I used LDA in Quantum ESPRESSO to find which of 9 sheets that contain selenium reaches an electron affinity of 4.773 eV. The tolerance was 0.050 eV, and each run covered one candidate. The geometries come from an earlier relaxation with r2SCAN. That is not the method behind the values here. I looked up the band gap for each candidate in earlier calculations. The table below lists them.

| candidate | band gap (eV) |
|---|---|
| PtSnSe4 | 0.74 |
| Mo2TeSe2S | 1.37 |
| Sb2AsPSe8 | 0.53 |
| MoSeS | 1.50 |
| InSe | 1.34 |
| Hf2Se3S | 0.70 |
| GeSn2Se6 | 0.31 |
| In2SeS | 1.46 |
| Al4GaInTe3Se3 | 1.77 |

Earlier results tell us something about sheets that contain selenium. When the band gap is larger, the electron affinity is mostly smaller. I relied on that.

Hf2Se3S came first. Its electron affinity is 5.242 eV.

The value is too high. Next came InSe, with a larger band gap of 1.34 eV. That gives 4.802 eV.

This is the one. The search among the crystals stops here.